Searching over the biaxial strain in its plane for a wanted band gap in GeP (single layer)

At which biaxial strain in its plane does the band gap of GeP (single layer) reach 1.936 eV, within 0.009 eV? Calculations with r2SCAN+D3(BJ) in GPAW 26.7.0 should answer this. The crystal structures were relaxed beforehand with LDA. Keep in mind that runs are restricted to 0, +0.75, +1.5 and +2.25 %.

The first run, at 0 %, gives 2.018 eV. Too high on the first run, at the edge of the range. Only one direction is left to search. With +1.5 %, the result is 1.941 eV. Good enough. The search is finished.